Locating a target effective hole mass among crystals that contain calcium

Calculations with PBE in FLEUR, one candidate at a time, are to find which of 16 crystals that contain calcium has an effective hole mass of 2.14 mₑ within 0.03 mₑ. The crystal structures had been relaxed beforehand with PBEsol.

The following table gives, for each candidate, the minimum direct gap obtained in earlier calculations.

```
candidate              minimum direct gap (eV)
CaPbTe2 (R-3m)                            1.48
CaBe2P2 (P-3m1)                           1.42
Ca5As3H (P6_3/mcm)                        0.51
CaMg2As2 (P-3m1)                          1.67
CaMg2N2 (P-3m1)                           2.19
CaGeS2 (R-3m)                             1.60
CaMg2Bi2 (P-3m1)                          0.57
CaZn2P2 (P-3m1)                           1.09
CaPbS2 (R-3m)                             1.74
SrCaO2 (P-6m2)                            3.43
CaMgGe (half-Heusler)                     1.18
CaPbO2 (P-6m2)                            1.86
CaZnTe2 (R-3m)                            1.12
CaSnS2 (R-3m)                             1.22
CaBrCl (P2/m)                             4.83
CaS (rock salt)                           3.12
```

In crystals that contain calcium, as earlier results show, the effective hole mass mostly rises with the minimum direct gap, being larger where the minimum direct gap is larger, and the choice follows this.

The first candidate is CaBe2P2, with an effective hole mass of 0.27 mₑ. The result is too low, which points to a larger minimum direct gap. The next candidate is therefore CaBrCl, with a minimum direct gap of 4.83 eV, and it gives 2.12 mₑ. The result meets the target of 2.14 mₑ within the tolerance, so this is the crystal sought.